The aim is to find, among 10 films that contain calcium, a crystal whose minimum direct gap is 0.822 eV within 0.200 eV. We calculate one candidate after another, using PBEsol in GPAW. For each candidate, the mean nearest-neighbour distance is available from previous calculations and is listed below.

```json
[
  {"candidate": "Ca2Sb(100)", "crystal structure": "I4/mmm", "film": "4.7 Å", "mean nearest-neighbour distance (Å)": 3.09},
  {"candidate": "CaZn2Sb2(11-20)", "crystal structure": "P-3m1", "film": "8.8 Å", "mean nearest-neighbour distance (Å)": 2.74},
  {"candidate": "CaSO4(110)", "crystal structure": "F-43m", "film": "12.0 Å", "mean nearest-neighbour distance (Å)": 1.61},
  {"candidate": "CaO(001)", "crystal structure": "–", "film": "14 Å, Ca at the surface", "mean nearest-neighbour distance (Å)": 2.36},
  {"candidate": "CaSeO4(001)", "crystal structure": "I4_1/a", "film": "8.7 Å", "mean nearest-neighbour distance (Å)": 1.78},
  {"candidate": "Rb2CaHfSe4(010)", "crystal structure": "C2/m", "film": "10.1 Å", "mean nearest-neighbour distance (Å)": 2.80},
  {"candidate": "Ca4SiGe(101)", "crystal structure": "P4/mmm", "film": "12.3 Å", "mean nearest-neighbour distance (Å)": 3.07},
  {"candidate": "CaCl2(111)", "crystal structure": "–", "film": "8 Å, Cl at the surface", "mean nearest-neighbour distance (Å)": 2.86},
  {"candidate": "CaMgS2(001)", "crystal structure": "–", "film": "10 Å, Ca at the surface", "mean nearest-neighbour distance (Å)": 2.60},
  {"candidate": "Ca2BrN(11-20)", "crystal structure": "R-3m", "film": "7.3 Å", "mean nearest-neighbour distance (Å)": 2.44}
]
```

Previous results for films that contain calcium point to a simple trend, in which those with a larger mean nearest-neighbour distance mostly have a smaller minimum direct gap. The choice of candidates follows this trend.

Starting with Ca2Sb(100), we get 0.521 eV. To bring the result up, we choose Ca4SiGe(101), whose mean nearest-neighbour distance is smaller at 3.07 Å. The calculation gives 0.675 eV. Its value matches the target of 0.822 eV within the tolerance, so this is the crystal the search was meant to find.